Determination of the strain along [100] under uniaxial stress that sets the uniaxial stress of AlInAsP (Pmm2)

Target: a uniaxial stress of -2.065 GPa for AlInAsP (Pmm2), within 0.200 GPa. Parameter: strain along [100] under uniaxial stress. Method: PBEsol in GPAW. Permitted settings for the runs: -2, -1, +1 and +2 %.

The first run, at +1 %, gives 0.939 GPa. The current result is too high. Since more stretching needs more tensile stress, the next run uses -1 %, on the side this indicates. It gives -0.977 GPa. A straight line through the last two points meets the target at about -2.1 %, so the next run is at -2 %, the nearest available setting. It gives -1.994 GPa. The deviation from the target is within the tolerance, which ends the search.